Screening crystals of space group Fm-3m for a chosen band gap

Which of 10 crystals of space group Fm-3m has a band gap of 3.90 eV, within 0.20 eV? We answer this one candidate at a time. Each calculation uses HSE06@PBE in GPAW 26.7.0. The geometry of each crystal was first relaxed with r2SCAN.

The mean atomic mass is known for all candidates. The table gives it.

| candidate | mean atomic mass (u) |
|---|---|
| Cs2NaAlF6 | 42.98 |
| Cs2TaNbO6 | 63.57 |
| K2NaAlF6 | 24.22 |
| CsTlBr3 | 115.40 |
| Rb2NaAlF6 | 33.49 |
| Rb2TeCl6 | 56.80 |
| Sr2AlSbO6 | 42.00 |
| Cs2NaYCl6 | 59.04 |
| Sr2HfSiO6 | 47.78 |
| BaSrZr2O6 | 50.34 |

Earlier results for crystals of space group Fm-3m show a pattern. Those with a higher mean atomic mass mostly have a smaller band gap. This guides the choice. The first calculation is for Rb2NaAlF6. It yields 9.48 eV. The result lies above the target. So we move to a higher mean atomic mass. Cs2TaNbO6, with 63.57 u, gives 3.27 eV. Draw a straight line through the last two points. It meets the target near a mean atomic mass of 60.52 u. Cs2NaYCl6 is closest, at 59.04 u, and yields 6.69 eV. Result: no crystal found. According to the rule that guided the search, the mean atomic mass should fall between 59.04 u and 63.57 u. The untried candidates all lie outside this range. The nearest value came from Cs2TaNbO6, with 3.27 eV. In total, three runs were made.